### Finding the share of Si replaced by Ge that gives SnSiO4 (P2) the wanted band gap

The question is simple to state: what share of Si replaced by Ge gives SnSiO4 (P2) a band gap of 2.45 eV, to within 0.02 eV? Calculations with PBE in ABINIT 10.8.3 provide the answer. I can only run the calculation at the following settings: 0, 33.3, 66.7 and 100 %.

The first run, at 66.7 %, gives 2.37 eV. The value is too low. With only one run I cannot tell in which direction to move, so I try 0 % next and obtain 2.63 eV. A straight line through the last two runs reaches the target at about 46 %. The nearest setting available is 33.3 %, which gives 2.46 eV. The result is close enough to the target, so I end the search after three runs.